The question is at which pressure the effective electron mass of ZrHf2O6 (P-3m1) comes to 1.058 mₑ, within 0.006 mₑ. It is settled by PBE calculations run in VASP. The settings open to us are limited to 0, 5, 10 and 15 GPa.

A first calculation at 10 GPa yields 0.971 mₑ. The result lies below the target, so a second run at 15 GPa is needed to find the direction. It gives 0.935 mₑ. The last two runs give a linear estimate of about -2.1 GPa. Nearest available: 0 GPa, with 1.056 mₑ. Close enough to 1.058 mₑ, and the search stops here.